**Matching a wanted surface energy within films with (11-20) faces**

Which of these 12 films with (11-20) faces has a surface energy of 1.68 J/m², within 0.06 J/m²? We calculate the surface energy one candidate at a time with PET-OMat-S in UPET.

Earlier calculations already give the mean nearest-neighbour distance of each candidate, listed below.

| candidate | crystal structure | film | mean nearest-neighbour distance (Å) |
|---|---|---|---|
| CdS(11-20) | wurtzite | 6.3 Å | 2.508 |
| ZrCrCN(11-20) | P3m1 | 4.5 Å | 2.011 |
| CdPb3S4(11-20) | R-3m | 8.3 Å | 2.677 |
| MgGeN2(11-20) | P3m1 | 8.0 Å | 1.872 |
| ZrNbN2(11-20) | P-6m2 | 4.6 Å | 2.074 |
| InPdSn2(11-20) | P-3m1 | 4.5 Å | 2.728 |
| Hg2SeS(11-20) | P3m1 | 6.5 Å | 2.534 |
| LiCrSeS(11-20) | R3m | 5.4 Å | 2.373 |
| Pb2TeSe(11-20) | R-3m | 4.4 Å | 2.916 |
| CoNi2Si6(11-20) | P-3m1 | 3.8 Å | 2.297 |
| TiMoCS(11-20) | P-6m2 | 8.0 Å | 2.152 |
| Zr2AlC(11-20) | P6_3/mmc | 6.5 Å | 2.297 |

We lean on earlier results for films with (11-20) faces, in which a larger mean nearest-neighbour distance mostly goes together with a lower surface energy. Starting with ZrNbN2(11-20), we get a surface energy of 2.09 J/m². The value is too high, so we went for CoNi2Si6(11-20), which has a larger mean nearest-neighbour distance of 2.297 Å. It gives 1.37 J/m². The straight line through the last two results reaches the target at a mean nearest-neighbour distance of about 2.201 Å, so TiMoCS(11-20), with 2.152 Å, is next. It comes out at 1.64 J/m². This crystal meets the target of 1.68 J/m², which completes the search.